Searching crystals that contain antimony for a chosen band gap

Here the question is which of 8 crystals that contain antimony reaches a band gap of 2.1 eV, within 0.1 eV. We answer it by calculating one candidate after another with GLLB-SC in GPAW. We take the geometries from an earlier relaxation with PBE+D3(BJ). For every candidate, the mean atomic mass is available beforehand and appears in the table below.

\begin{tabular}{lrr}
\hline
candidate & structure & mean atomic mass (u) \\
\hline
CuSbP2Se6 & P-31c & 72.11 \\
Sb7AsS12 & Pm & 65.60 \\
ScSb3Te5Se & Cm & 112.72 \\
SbAsTe2S & R3m & 96.79 \\
Sb2Te2Se & Pm & 115.54 \\
TaSbCl8 & Cmmm & 58.63 \\
BiSbS3 & Cm & 85.38 \\
Bi2Sb2Te3S3 & R3m & 114.05 \\
\hline
\end{tabular}

Among crystals that contain antimony, a higher mean atomic mass mostly goes with a smaller band gap, as earlier results show. The search uses this to pick candidates. We begin with ScSb3Te5Se and obtain 0.7 eV. To raise the result, the next candidate is Sb7AsS12, whose mean atomic mass of 65.60 u is lower. It gives 1.9 eV. That is too low, so the next candidate has a lower mean atomic mass: TaSbCl8, at 58.63 u. It gives 2.1 eV. With this result, the search has found the crystal it looks for.